For Ta2AsP (P-6m2), the question is which thickness of a film with (11-20) faces yields a work function of 4.57 eV, within 0.01 eV. The answer is sought through PBE calculations performed with CP2K 2026.2. Only the settings 5, 6.7, 8.4 and 10.1 Å are accessible to the calculations.

The first run, at 8.4 Å, gives 4.40 eV.

Since the value is too low and the direction is not yet known, 5 Å is tried next. The result is 4.57 eV.

With this result inside the tolerance, the search stops.